# Finding the pressure that gives SrCuPbO3 (Imm2) a chosen density

Which pressure gives SrCuPbO3 (Imm2) a density of 8.4 g/cm³, within 0.1 g/cm³? To find out, we calculate the density with PBEsol in VASP at several settings. The choice is restricted to 0, 2.5, 5 and 10 GPa, since these are the only settings at which a run can be made.

The first run, at 0 GPa, gives 7.7 g/cm³. So far the value is too low. Physics gives a clear hint here: pressure raises the density. Following that hint, we move to 5 GPa and obtain 8.1 g/cm³. Drawing a straight line through the last two results, we expect the target at roughly 8.8 GPa. We run at 10 GPa, the closest available setting, and obtain 8.4 g/cm³. This result lies within the tolerance, which completes the search.